### The shear modulus of crystals that contain niobium compared with a target value

Using PET-MAD-S 1.6 in UPET, we calculate the shear modulus of 12 crystals that contain niobium one by one until one reaches 64.7 GPa, within 5.0 GPa.

Previous calculations provide the formation energy of each candidate. They are listed in the table below.

| candidate | structure | formation energy (eV/atom) |
|---|---|---|
| HfNb2Mo3N6 | P3m1 | −0.88 |
| Zr2Ta3NbSn2 | Pm | −0.18 |
| NbP | I4_1md | −1.11 |
| HfTa2Nb4N7 | Cm | −1.28 |
| Ta5NbN6 | P-62m | −1.31 |
| Hf2Nb2C3N | R3m | −1.11 |
| NbVSiGe | Pmmm | −0.15 |
| TiNbB | P3m1 | −0.32 |
| Zr2Ti2NbWN6 | P3m1 | −1.46 |
| Nb4Al2CN | P-3m1 | −0.70 |
| Nb4Ru2CN | P-3m1 | −0.54 |
| Ta2NbV2C5 | Cm | −0.65 |

To choose among the candidates, we use what earlier results for crystals that contain niobium show: a higher formation energy mostly comes with a lower shear modulus. First calculated is Hf2Nb2C3N, and the result is 162.2 GPa. That is too high, so the next candidate has a higher formation energy: NbVSiGe, with −0.15 eV/atom. It gives 57.3 GPa. A linear estimate from the last two results places the target near a formation energy of −0.22 eV/atom. The closest remaining candidate is Zr2Ta3NbSn2, at −0.18 eV/atom. It gives 49.9 GPa. This is a step in the wrong direction. For Zr2Ta3NbSn2 the formation energy did not predict the result well, which shows that other factors matter too. The search goes on. Since the result lies below the target, we turn to a crystal with a lower formation energy. This is TiNbB, at −0.32 eV/atom, and it gives 60.5 GPa. This crystal meets the target of 64.7 GPa, and the search stops after four runs.